Candidates from crystals of space group P6/mmm for a given maximum zone-centre phonon frequency without LO shift

Goal: among 11 crystals of space group P6/mmm, find one with a maximum zone-centre phonon frequency without LO shift of 228.8 cm⁻¹ (tolerance 10.0 cm⁻¹). Each candidate is calculated separately in the unnamed plane-wave code at the HSE06 level. The mean atomic mass, already known, is listed for each candidate:

```
candidate  mean atomic mass (u)
FeSb                      88.80
Ti                        47.87
WO3                       57.96
Nb4Al3                    64.65
SrGa2Au3                 136.33
SrGa2Ag3                  91.78
Ti4Al3                    38.92
TaCu2                    102.68
FeSn                      87.28
BaGa2                     92.26
TiCu2                     58.32
```

Among crystals of space group P6/mmm, a higher mean atomic mass mostly goes with a lower maximum zone-centre phonon frequency without LO shift, according to earlier results. The choice follows this.

Run 1 is Ti4Al3. Result: 502.2 cm⁻¹.

The result is above target. Next comes Nb4Al3, whose mean atomic mass is higher at 64.65 u, and it gives 497.2 cm⁻¹.

To bring the value down, BaGa2 is chosen (mean atomic mass 92.26 u, higher). Result: 187.0 cm⁻¹.

On a linear estimate, the required mean atomic mass is about 88.54 u. The nearest remaining crystal, FeSb with 88.80 u, gives 229.1 cm⁻¹.

Match found. The search ends with this crystal.